**Screening of crystals that contain copper for a target elastic constant C11**

This section searches 10 crystals that contain copper for one with an elastic constant C11 of 235.0 GPa to within 3.0 GPa, calculating the elastic constant C11 of each candidate in turn with EAM in LAMMPS 22 Jul 2025.

Earlier calculations give the following values of the volume per atom for the candidates.

| candidate | structure | volume per atom (Å³) |
|---|---|---|
| CoNi6Cu | P4/mmm | 11.04 |
| Al9CuAg2 | P4/mmm | 16.32 |
| CoCuAg2 | P4/mmm | 14.58 |
| TaCu | CsCl type | 14.54 |
| Al2NiCuPt | P3m1 | 14.64 |
| Al3Cu | Cu3Au type | 15.56 |
| Cu7Ag2Pt3 | P-4m2 | 13.00 |
| Co3Ni3Cu2 | R-3m | 11.43 |
| Mg2Cu3Au | R-3m | 16.11 |
| Ta2Al5Cu | P4/mmm | 16.09 |

The selection uses a trend seen in earlier results for crystals that contain copper: a larger volume per atom mostly comes with a lower elastic constant C11.

1. First, CoCuAg2 is calculated, giving 206.3 GPa.
2. The value is below the target. The next candidate, Cu7Ag2Pt3, has a smaller volume per atom (13.00 Å³) and gives 154.2 GPa.
3. With Cu7Ag2Pt3, the result moved away from the target instead of toward it. The volume per atom alone does not decide, and the search is continued. Since the result falls short of the target, the search turns to CoNi6Cu, whose volume per atom is smaller, at 11.04 Å³. Its result is 234.9 GPa.

With a deviation from 235.0 GPa inside the tolerance, this crystal is the one sought.